**MnO (R-3m): setting the maximum zone-centre vibration frequency by biaxial strain in the (0001) plane**

For MnO (R-3m), the biaxial strain in the (0001) plane is varied until the maximum zone-centre vibration frequency reaches 437.0 cm⁻¹, within 0.5 cm⁻¹. Each value comes from PBEsol in Quantum ESPRESSO 7.5. Settings available for runs: -3.6, -2.4, -1.2 and 0 %. Intermediate values are not covered.

We start at 0 % and obtain 433.0 cm⁻¹.
Since the first run already sat at the end of the range and fell short of the target, only settings on one side are left. Next is −2.4 %: 441.1 cm⁻¹.
A straight line through the two latest runs hits the target near −1.2 %, so the next run is at −1.2 %. It gives 437.2 cm⁻¹.
This matches the target of 437.0 cm⁻¹ within tolerance. The search stops after three runs.